**Screening crystals that contain zirconium for a target maximum zone-centre phonon frequency without LO shift**

Out of 12 crystals that contain zirconium, we want the one with a maximum zone-centre phonon frequency without LO shift of 573.98 cm⁻¹, within 20.00 cm⁻¹. Calculations use AM05 in SIESTA and treat one candidate at a time.

Previous calculations have already given the volume per atom of all candidates, summarised below.

| candidate | structure | volume per atom (Å³) |
|---|---|---|
| KCaZrBiO6 | F-43m | 14.34 |
| ZrHfTiSiS8 | I-4 | 18.73 |
| SrZrAg2Sn2 | R3m | 25.28 |
| KCaZrNbO6 | F-43m | 13.27 |
| BaZrO3 | cubic perovskite | 14.71 |
| Zr2BC | R-3m | 13.48 |
| ZrGeO4 | Cmmm | 11.32 |
| BaSr2Zr3O9 | P-3m1 | 14.32 |
| Zr2TiNbN4 | Pmmm | 10.97 |
| ZrSiS | P4/nmm | 16.61 |
| ZrTiPb2O6 | P4/mmm | 13.32 |
| SrZrN2 | R-3m | 14.36 |

Among crystals that contain zirconium, a larger volume per atom has so far mostly gone with a lower maximum zone-centre phonon frequency without LO shift. This guides the choice of the next candidate.

For KCaZrBiO6, the first crystal we calculate, the maximum zone-centre phonon frequency without LO shift is 799.93 cm⁻¹.

The value exceeds the target. Next is ZrHfTiSiS8, with a larger volume per atom, namely 18.73 Å³. The calculation gives 492.84 cm⁻¹.

Fitting a straight line to the last two results points to a volume per atom of about 17.57 Å³. The nearest candidate left is ZrSiS with 16.61 Å³, and we find 377.60 cm⁻¹.

This is a step in the wrong direction: ZrSiS moved away from the target even though the volume per atom suggested otherwise. We carry on. With the value too low, the next choice is SrZrN2, which has a smaller volume per atom of 14.36 Å³ and gives 584.35 cm⁻¹.

The search ends here, since this is the crystal we wanted.